The task is to find, among 13 crystals of the CsCl type, a crystal whose Fermi velocity is 3.071 ×10⁵ m/s within 0.400 ×10⁵ m/s. I run r2SCAN in the unnamed plane-wave code for one candidate after another. For the structures themselves I relied on a prior relaxation with PBEsol.

I list the known mean atomic mass for each candidate here.

\begin{tabular}{lr}
\hline
candidate & mean atomic mass (u) \\
\hline
TiMo & 72 \\
ScPt & 120 \\
TiGa & 59 \\
InSn & 117 \\
InGe & 94 \\
GdCd & 135 \\
NiPd & 83 \\
InSb & 118 \\
CoPt & 127 \\
CoRu & 80 \\
ZnAu & 131 \\
AlCo & 43 \\
ZnCu & 64 \\
\hline
\end{tabular}

For crystals of the CsCl type, a higher mean atomic mass has mostly gone with a higher Fermi velocity in earlier results, and this guides my choice.

Starting with TiMo, I find 4.413 ×10⁵ m/s.

This is too high, so I take a crystal with a lower mean atomic mass next: ZnCu, whose mean atomic mass is 64 u. It gives 13.430 ×10⁵ m/s.

Against the rule of thumb, ZnCu takes me further from the target. The mean atomic mass alone does not decide the result, and I go on. I need a lower value, so I go to a crystal with a lower mean atomic mass. For AlCo, with 43 u, I get 3.266 ×10⁵ m/s.

That fits 3.071 ×10⁵ m/s within the tolerance, and the search ends after three runs.